## Which of the crystals that contain indium reaches the wanted minimum direct gap

The aim here is to find which of 10 crystals that contain indium has a minimum direct gap of 0.884 eV within 0.080 eV, calculating the minimum direct gap with rSCAN in GPAW 26.7.0 for one candidate at a time. Each structure entered these calculations after a prior relaxation with PBE. The candidates are listed below together with their mean atomic mass, known in advance.

| candidate | structure | mean atomic mass (u) |
|---|---|---|
| AlIn3O6 | R3 | 46.74 |
| Al2GaInN4 | Pm | 36.82 |
| GaInP2 | P3m1 | 61.62 |
| Sc2GaInN4 | P-42m | 41.31 |
| InBN2 | P3m1 | 38.41 |
| Mg2In2O5 | P6_3/mmc | 39.80 |
| AlGaIn2O6 | P-6m2 | 42.23 |
| ZnIn4SiN6 | Cm | 53.07 |
| Ga2In2SbAs2P | C2 | 83.96 |
| YSc2InN4 | I-4m2 | 43.71 |

The choice of candidates was guided by a trend seen earlier for crystals that contain indium: where the mean atomic mass is higher, the minimum direct gap is mostly smaller.

The first calculation, for Ga2In2SbAs2P, gives a minimum direct gap of 0.213 eV. Since the result lies below the target, the next candidate has a lower mean atomic mass. It is GaInP2, at 61.62 u, and it gives 0.865 eV. This is the crystal the search was looking for, so no further candidates were examined.